The task is to determine the share of Sb replaced by P that brings the lattice parameter b of Al5Sb4As (Cm) to 4.01 Å ± 0.02 Å, by calculations with PBEsol in VASP 6.6.1. Results can be obtained at 0, 37.5, 62.5, 75 and 100 %, but not at intermediate settings.

At 62.5 %, the starting point, the result is 4.05 Å.

The value is above the target, but the direction of change is not yet known. At 0 %, a second run gives 4.31 Å.

A linear estimate from the last two results puts the target near 72 %. The closest setting available, 75 %, gives 4.00 Å.

This meets the tolerance. The search is complete.

The following table summarises each run in turn, from first to last.

```
share replaced (%),b (Å)
62.5,4.05
0,4.31
75,4.00
```